This section looks for the biaxial strain in the (001) plane that brings the mean nearest-neighbour distance of Si (diamond) to 2.3822 Å within 0.0020 Å. Each run is a PBE calculation in Quantum ESPRESSO 7.5. Runs can only be done at the following settings: -1, 0, +1 and +2 %.

The first setting is 0 %, which gives 2.3681 Å. The result so far is too low. Since stretching a crystal usually moves its atoms apart, the next run uses +1 %, which gives 2.3782 Å. We moved in the right direction but are not there yet. The next run, further on at +2 %, gives 2.3883 Å. The target of 2.3822 Å lies between the results for the neighbouring settings +1 % and +2 %, but neither result is within the tolerance. The closer of the two is +1 %, with 2.3782 Å. A straight line between the two results reaches 2.3822 Å at about +1.4 %.